This section describes a search over 12 crystals that contain magnesium. The target is a formation energy of -0.932 eV/atom, with a tolerance of 0.080 eV/atom, and each formation energy is computed with LDA in SIESTA, one candidate at a time.

Earlier calculations provide the mean nearest-neighbour distance of every candidate, as summarized in the following table.

| candidate | structure | mean nearest-neighbour distance (Å) |
|---|---|---|
| Mg2In2HgBi | Pm | 2.974 |
| MgHgTe10 | C2/m | 2.852 |
| Mg5SeS4 | I-4m2 | 2.457 |
| MgCdTe2 | I-42d | 2.759 |
| Mg2SeS | F-43m | 2.479 |
| MgAg | P3m1 | 2.844 |
| MgZnS2 | P3m1 | 2.346 |
| MgZnTe2 | P3m1 | 2.672 |
| Mg2ZnCd3Te2Se4 | Cm | 2.550 |
| MgZnSn4O10 | Amm2 | 2.023 |
| MgZnSe2 | P3m1 | 2.469 |
| Mg2Al3GaO8 | R-3m | 1.920 |

Among crystals that contain magnesium, a larger mean nearest-neighbour distance mostly goes with a higher formation energy, according to earlier results. This guided which candidate to try next.

The first candidate is Mg5SeS4, and its formation energy comes out as -1.480 eV/atom. The result is below the target. We therefore pick MgZnTe2, whose mean nearest-neighbour distance is larger at 2.672 Å, and obtain -0.519 eV/atom. A straight-line estimate through the latest two results gives a mean nearest-neighbour distance of about 2.580 Å. Of the candidates not yet calculated, Mg2ZnCd3Te2Se4 lies nearest, at 2.550 Å, and yields -0.652 eV/atom. The result is above the target. We therefore pick MgZnSe2, whose mean nearest-neighbour distance is smaller at 2.469 Å, and obtain -0.902 eV/atom. Since this crystal meets the target, we stop here.